The lattice parameter a of PtS (rock salt) depends on the share of S replaced by Se, and PBEsol runs in VASP 6.6.1 are used to find where it reaches 5.22 Å, within 0.01 Å. Runs are available only at the following settings: 0, 25, 50, 75 and 100 %.

The search starts at 0 %, where the result is 4.97 Å. Only settings on one side of the first run remain, since that run sat at the end of the range and fell below the target. Running 25 % gives 5.04 Å. The linear estimate from the last two runs is about 89 %. The run at 100 %, the closest available setting, gives 5.21 Å. This value is close enough to the target, and the search stops here.